The question here is which shear strain between [11-20] and [0001] sets the mean nearest-neighbour distance of ScGe2SbTe5 (P3m1) to 2.9218 Å, within 0.0005 Å, and we answer it with rev-vdW-DF2 calculations in VASP. Calculations are possible at 0, +0.75, +1.5 and +2.25 % and at no intermediate or further settings.

The search begins at 0 %, where the result is 2.9318 Å. A first result above the target at the outermost setting leaves only one direction open. The search therefore turns to +0.75 % and finds 2.9292 Å. From a linear estimate through the last two runs, the target lies at about +2.88 %. The closest setting we can use is +2.25 %, which gives 2.9215 Å. With this value inside the tolerance, no further run is needed.

The runs described so far appear in the following table in the order of their completion.

| strain (%) | mean nearest-neighbour distance (Å) |
|---|---|
| 0 | 2.9318 |
| 0.75 | 2.9292 |
| 2.25 | 2.9215 |